### Which of the films with (0001) faces has the wanted ionisation energy

The search covers 11 films with (0001) faces and seeks an ionisation energy of 6.64 eV, within 0.20 eV. Each step is one PBE calculation in Quantum ESPRESSO. Structures had been relaxed with PBEsol before these calculations.

Table: band gap for each candidate, from earlier calculations.

| candidate | crystal structure | film | band gap (eV) |
|---|---|---|---|
| ScGa3O6(0001) | – | 9 Å, Sc at the surface | 2.5 |
| Si2SO3(0001) | – | 7 Å, S at the surface | 2.9 |
| Ge(0001) | P6_3/mmc | 13.1 Å, H-capped | 0.2 |
| Al2O3(0001) | – | 11 Å, Al at the surface | 4.9 |
| Te(0001) | P3_121 | 5.9 Å | 0.5 |
| YGa3O6(0001) | – | 9 Å, Y at the surface | 1.3 |
| SiO2(0001) | – | 7 Å, O at the surface | 3.7 |
| YIn3O6(0001) | – | 10 Å, Y at the surface | 1.9 |
| CO2(0001) | P3_221 | 6.1 Å | 5.1 |
| Ga2O3(0001) | R-3c | 9.0 Å | 2.9 |
| In2O3(0001) | R-3c | 12.1 Å | 1.3 |

For films with (0001) faces, a larger band gap has mostly gone with a higher ionisation energy in earlier results, and the choice follows this.

The search starts with YGa3O6(0001), which gives 2.46 eV.

Since the value is too low, the next candidate has a larger band gap: Al2O3(0001), with 4.9 eV. Result: 6.57 eV.

This is the crystal sought, and the search stops here after two runs.